Which of 11 crystals that contain lithium has a Young's modulus of 109 GPa, within 5 GPa? To answer this, the Young's modulus is calculated with MACE-MPA-0 in MACE for one candidate after another. From earlier calculations, the formation energy is already known for each candidate. The values are as follows.

| candidate | structure | formation energy (eV/atom) |
|---|---|---|
| Li2LaCd | Heusler | −0.1036 |
| Li4GeO4 | P-1 | −2.0922 |
| LiSbO2 | R-3m | −1.4041 |
| LiMgOs2O6 | R32 | −1.5340 |
| LiMg2In2Ir3 | P-4m2 | −0.3062 |
| LiAgIr2O6 | R3 | −0.8629 |
| LiAlGe | half-Heusler | −0.2625 |
| LiInSe | P4/mmm | −0.4965 |
| Li3TlTe3 | Pm-3m | −0.5507 |
| LiCuH2 | I-42d | −0.2302 |
| Li2TaSbO6 | R-3 | −2.3314 |

The selection is guided by a trend seen in earlier results for crystals that contain lithium: a higher formation energy mostly comes with a lower Young's modulus.

We start with LiSbO2, which gives 49 GPa. The result is below the target. We therefore move to a crystal with a lower formation energy, namely Li4GeO4 (−2.0922 eV/atom), which gives 111 GPa. The result lies within the tolerance, which makes this the crystal the search set out to find.